The biaxial strain in the (001) plane at which the volume per atom of AlGaInN3 (Cm) equals 12.438 Å³ within 0.010 Å³ is sought. Calculations are carried out with PET-OMat-S in UPET. Runs are restricted to the settings -1.5, -1, -0.5 and 0 %.

The initial setting is 0 %, for which the calculation gives 12.681 Å³. The next setting is -0.5 %, since the value so far is too high and stretching a crystal usually gives it more volume. The run with -0.5 % returns 12.601 Å³. From a linear estimate based on the last two results, the target is expected near -1.52 %. The closest setting that can be used is -1.5 %, where 12.438 Å³ is obtained. This is within the tolerance around the target of 12.438 Å³, and the search is ended after three runs.